Calculations with PBE, performed in ABINIT 10.8.3, are used to determine the thickness of a film with (001) faces at which MgO (rock salt) attains a minimum direct gap of 3.61 eV, within 0.01 eV. The setting can take only the values 4.3, 6.4, 8.5 and 10.6 Å, and no others are available for calculation.

The initial run is made at 4.3 Å and gives 3.33 eV. The value from the first run was too low, and that run already used an extreme setting. So the search can only go one way. 8.5 Å comes next and gives 3.56 eV. The next run continues in the same direction, to 10.6 Å, as the last step did not go far enough. It gives 3.61 eV. This result lies within the tolerance, and the search ended.